# Matching a target formation energy within crystals of space group P4mm

We screened 8 crystals of space group P4mm for a formation energy of -0.5140 eV/atom, within 0.0200 eV/atom, by calculating one candidate at a time with r2SCAN+SOC in the unnamed plane-wave code. Values of the mean nearest-neighbour distance from earlier calculations were available for all candidates and are given below.

| candidate | mean nearest-neighbour distance (Å) |
|---|---|
| TiCuRuW | 2.5879 |
| TaWMo2N2 | 2.1668 |
| TiAgRuW | 2.6716 |
| Zr2TaWN2 | 2.2461 |
| Hf2TaWN2 | 2.2567 |
| IrRuSiGe | 2.5403 |
| TiIrRuW | 2.5730 |
| Ti2TaWN2 | 2.1720 |

For crystals of space group P4mm, earlier results indicated that the formation energy was mostly higher when the mean nearest-neighbour distance was larger. The choice of candidates followed this trend.

1. We began with Zr2TaWN2, which gave -0.5363 eV/atom.
2. The result fell short of the target, so a candidate with a larger mean nearest-neighbour distance was calculated next. For Hf2TaWN2, with 2.2567 Å, the result was -0.5246 eV/atom.

This crystal was accordingly the one sought, and no further candidates were examined after two runs.